## Locating the biaxial strain in the (001) plane at which ZrTiPb2O6 (P4mm) attains a target minimum direct gap

Calculations with HSE06 (VASP) are used to find the biaxial strain in the (001) plane that brings the minimum direct gap of ZrTiPb2O6 (P4mm) to 3.452 eV, within 0.020 eV. All structures had been relaxed with r2SCAN prior to these calculations. Calculations are available only at the following settings: -1.2, 0, +1.2 and +2.4 %.

At +1.2 %, the initial calculation yields 3.286 eV. The result is below the target. A single run does not indicate the direction, so +2.4 % is tested next, giving 3.184 eV.

The linear estimate is -0.8 %. The nearest setting, -1.2 %, is calculated next and gives 3.655 eV. A linear fit to the two most recent results places the target near +0.4 %. At 0 %, the nearest setting available, the result is 3.447 eV. This lies within the tolerance, and the search ends.